**Screening of zirconium vacancies for a target defect formation energy**

Among 9 zirconium vacancies, a crystal with a defect formation energy of 7.412 eV, within 0.100 eV, is sought. Candidates are calculated one after the other with PBE+D3(BJ) in the unnamed plane-wave code. Earlier calculations provide the maximum shift of a host atom of every candidate, as shown below.

\begin{tabular}{lrrr}
\hline
candidate & crystal structure & defect & max. shift of a host atom (Å) \\
\hline
ZrSe3 & P2\_1/m & Zr vacancy, cell of 31 atoms & 0.46 \\
ZrSnSe4 & C2/m & Zr vacancy, cell of 35 atoms & 0.50 \\
Zr2Hf3Se10 & P-3m1 & Zr vacancy, cell of 44 atoms & 0.14 \\
ZrTiS4 & P-3m1 & Zr vacancy, cell of 23 atoms & 0.04 \\
Zr2TeS3 & P3m1 & Zr vacancy (3-fold site), cell of 23 atoms & 0.31 \\
ZrSe2 & CdI2 type & Zr vacancy, cell of 23 atoms & 0.54 \\
Zr3TiSe7S & P3m1 & Zr vacancy (site 2 of 3), cell of 35 atoms & 0.13 \\
ZrHf2Te3Se3 & P3m1 & Zr vacancy, cell of 35 atoms & 0.38 \\
Zr2Sn2Se5S3 & Cm & Zr vacancy (next to 2 S and 4 Se), cell of 23 atoms & 1.26 \\
\hline
\end{tabular}

Among zirconium vacancies, a larger maximum shift of a host atom has mostly been found together with a lower defect formation energy in earlier results. The choice of the next candidate is guided by this.

1. A first calculation was made for the Zr vacancy in Zr2Sn2Se5S3, giving 6.679 eV.
2. Since the result was too low, the Zr vacancy in ZrSe2 was chosen next for its smaller maximum shift of a host atom of 0.54 Å. A value of 6.661 eV was obtained.
3. Contrary to the rule of thumb, the Zr vacancy in ZrSe2 gave a value further from the target, which shows that the maximum shift of a host atom does not decide the matter alone. The search was then continued. To bring the result up, a candidate with a smaller maximum shift of a host atom is needed. The next calculation is for the Zr vacancy in ZrSe3, with a maximum shift of a host atom of 0.46 Å, and gives 2.318 eV.
4. With the Zr vacancy in ZrSe3, the result moved in the wrong direction, contrary to the rule of thumb. The maximum shift of a host atom alone is evidently not decisive, and the search was carried on. To bring the result up, a candidate with a smaller maximum shift of a host atom is needed. The next calculation is for the Zr vacancy in Zr3TiSe7S, with a maximum shift of a host atom of 0.13 Å, and gives 7.325 eV.

This crystal is therefore taken to be the one sought, and the search is concluded after four runs.